Which of the crystals of space group P3m1 that contain nitrogen reaches the wanted density

Which of 9 crystals of space group P3m1 that contain nitrogen has a density of 4.7 g/cm³, within 0.3 g/cm³? The candidates were calculated one at a time with PBEsol in Quantum ESPRESSO to answer this. The following table gives the known mean atomic mass of each candidate.

```
candidate    mean atomic mass (u)
GaIn2SbN2                   74.86
AlIn5PN5                    58.51
VWCN                        65.20
HfTiNbN3                    60.21
TaNbVN3                     61.14
CrW7N8                      90.68
Ta5MoC3N3                   89.90
Ga3In3Sb2N4                 71.10
Al5Ga5C6N2                  32.42
```

For crystals of space group P3m1 that contain nitrogen, previous results indicate that the density is mostly higher when the mean atomic mass is higher, and the search made use of this. CrW7N8 is taken first, and its density comes to 15.4 g/cm³. Being too high, the result leads to Al5Ga5C6N2, a candidate with a lower mean atomic mass of 32.42 u. Its calculation gives 4.6 g/cm³. Al5Ga5C6N2 meets the target with 4.6 g/cm³, close to 4.7 g/cm³, after two runs in all.